The question is which of 15 crystals that contain aluminium has a longitudinal speed of sound of 6.3 km/s, within 0.2 km/s. The longitudinal speed of sound is calculated with SevenNet-l3i5 in SevenNet 0.13.0, one candidate at a time. The volume per atom of each candidate is known from earlier calculations and is listed in the following table.

```
candidate,structure,volume per atom (Å³)
AlGaIn2Sb4,R3m,33.4
MgAlGaO4,Imma,10.3
LaAlAu,P6_3/mmc,24.8
Al8Co3Ni5,Pmmm,12.0
GaAlN2,P3m1,11.2
Al4As3P,Pmm2,22.7
TaMnAlIr,F-43m,14.5
AlGaIn2Sb4,P-4m2,33.2
AlIn2P2N,Imm2,20.0
LuScAl2O6,P3m1,11.9
Al5Ni2,P6_3/mmc,14.2
AlIn3Bi2P2,R3m,31.2
CsAlSiO4,Pnc2,17.1
AlBBiAs,P3m1,22.7
NaLiAl2O4,C2/m,9.1
```

Among crystals that contain aluminium, a larger volume per atom has in earlier results mostly gone with a lower longitudinal speed of sound, which served as a guide in choosing the next candidate.

Starting with GaAlN2, the calculation gives a longitudinal speed of sound of 8.3 km/s. Since the value exceeds the target, the next candidate is AlIn2P2N, whose volume per atom is larger at 20.0 Å³. Its result is 5.2 km/s. From the last two results, a linear estimate points to a volume per atom of about 16.9 Å³. Among the crystals not yet calculated, CsAlSiO4 lies nearest, at 17.1 Å³, and gives 5.2 km/s. Since the value falls short of the target, the next candidate is Al8Co3Ni5, whose volume per atom is smaller at 12.0 Å³. Its result is 6.3 km/s. Its result meets the target of 6.3 km/s within the tolerance, which identifies it as the crystal sought.